At what biaxial strain in the (100) plane does ZrPbSeO2 (P4mm) reach a strain normal to the plane of 1.525 %, within 0.200 %? I worked it out with PBE calculations in Quantum ESPRESSO. The only settings I can do runs at are -2, -1, +1 and +2 %.

At −1 % the first calculation gives 0.803 %. The result so far is too low, and a crystal that is stretched in a plane usually gets thinner across it. That points to −2 %, and the run there gave 1.611 %. That meets the target within the tolerance, after two runs. For exactly 1.525 %, interpolation between the runs gives about −1.89 %.